The question is at which pressure the minimum direct gap of AlBN2 (Amm2) reaches 2.604 eV, within 0.006 eV. Calculations with rVV10 in VASP answer it. Runs could be performed at 0, 0.5, 1 and 1.5 GPa and at no other settings.

At 1 GPa, the first run yields 2.638 eV.

The value is too high, but one run cannot show the direction. A second run at 0.5 GPa gives 2.601 eV. The result meets the target of 2.604 eV within the tolerance, so the search stops here.